Finding the thickness of a film with (10-10) faces at which CdTe (wurtzite) reaches a target minimum direct gap

Our aim is to find the thickness of a film with (10-10) faces at which CdTe (wurtzite) has a minimum direct gap of 1.091 eV, within 0.040 eV. To this end we carry out a series of PBE calculations in GPAW with local orbitals. In answering this, we are restricted to the settings at which a run can be made, namely 4, 8.1, 12.1 and 16.2 Å.

The first run, at 4 Å, gives 1.880 eV. A value that is too high at an end of the range tells us which way to go, since settings exist on one side only. The next step is 8.1 Å, and this run gives 1.444 eV. The direction was right and the step too short, so we continue to 12.1 Å and find 1.250 eV. The last step went in the right direction but not far enough, so we move further on, to 16.2 Å. It gives 1.114 eV. The result therefore lies close enough to the target of 1.091 eV, and we stop after four runs.